The question here is which of the 10 crystals of space group Cm comes to a band gap of 0.601 eV, to within 0.070 eV. Calculations are done one candidate at a time, with HSE06 in VASP. All structures were relaxed with r2SCAN in an earlier step, and were not relaxed again for these calculations.

For reference, the mean atomic mass of every candidate is given below.

| candidate | mean atomic mass (u) |
|---|---|
| AlIn3Sb4 | 107.3 |
| Y2AlIn3N6 | 52.8 |
| GaCd2AgSeS3 | 72.2 |
| Sc2TiSnO7 | 33.5 |
| Al6SbAs2P3 | 43.9 |
| Al3SbAsP | 51.4 |
| Au4As5P | 119.3 |
| TaNbBiAs | 139.4 |
| GaIn4BN6 | 52.0 |
| Al2GaAs2P | 50.8 |

The choice was guided by earlier results for crystals of space group Cm: where the mean atomic mass is higher, the band gap is mostly smaller.

Starting with Sc2TiSnO7, the calculated band gap is 5.930 eV. As the result exceeds the target, the next candidate has a higher mean atomic mass. TaNbBiAs (139.4 u) yields 0.000 eV. On a linear estimate the target corresponds to a mean atomic mass of about 128.7 u. Among those left, Au4As5P lies closest with 119.3 u. Its result is 0.373 eV. Draw a straight line through the last two results. It reaches the target near a mean atomic mass of 107.0 u. The closest remaining candidate is AlIn3Sb4 (107.3 u), and it gives 0.745 eV. The search was closed at this point. Its rule, together with the values found so far, narrows the mean atomic mass of the crystal sought to between 107.3 u and 119.3 u. None of the candidates still untried lies within that range, and the closest result remains AlIn3Sb4's, at 0.745 eV.